Using GPAW with r2SCAN, we search for the pressure at which the lattice parameter a of ZrZn2 (cubic Laves) comes to 7.34 Å within 0.01 Å. We can run calculations at 0, 2, 4 and 6 GPa, and at no other settings.

The first run, at 2 GPa, gives 7.30 Å. It is well established that pressure usually shortens the lattice parameters. With the current value too low, the sensible next choice is 0 GPa, and it yields 7.34 Å. This meets the tolerance, and the search ends here, having taken two runs in total.